The task is to find the biaxial strain in the (0001) plane that brings the strain normal to the plane of Hf (hcp) to -0.695 % within 0.100 %. I use PBE in CP2K for each run. The settings available to me are -2, -1, +1 and +2 %, and nothing in between.

A first run at -2 % yields 1.382 %. So far the value is too high. From physics, a crystal that is stretched in a plane usually gets thinner across it. I therefore continue with -1 %, and the result is 0.679 %.

A linear estimate from the last two runs puts the target at about +1.0 %. I use the nearest setting, +1 %, and obtain -0.660 %. The result lies within the tolerance, and I end the search.